Here we have 14 crystals with the rock-salt structure, and we look for one with a maximum zone-centre phonon frequency without LO shift of 185.3 cm⁻¹, within 20.0 cm⁻¹. The maximum zone-centre phonon frequency without LO shift is calculated for one candidate at a time with PBEsol in the unnamed plane-wave code. Each candidate's volume per atom is known from earlier calculations, as shown in this table:

| candidate | volume per atom (Å³) |
|---|---|
| YP | 21.99 |
| ThSe | 25.32 |
| NaH | 13.75 |
| VN | 8.45 |
| VC | 8.72 |
| SnSe | 26.27 |
| GaAs | 18.64 |
| GaN | 9.39 |
| HfN | 11.40 |
| CuO | 9.10 |
| ZnSe | 18.30 |
| ThTe | 30.35 |
| AlN | 8.27 |
| CsF | 26.40 |

Earlier results tell us something useful about crystals with the rock-salt structure: when the volume per atom is larger, the maximum zone-centre phonon frequency without LO shift is mostly lower. This guides which candidate we pick. The first candidate is CsF, which gives 114.8 cm⁻¹. We are below the target, which points to a smaller volume per atom. The next candidate is YP, with a volume per atom of 21.99 Å³, and it gives 256.5 cm⁻¹. A straight line through the last two results puts the target at a volume per atom of about 24.21 Å³. Of the crystals left, ThSe comes nearest, with 25.32 Å³, and it gives 197.5 cm⁻¹. That is the crystal we wanted. The search ends here.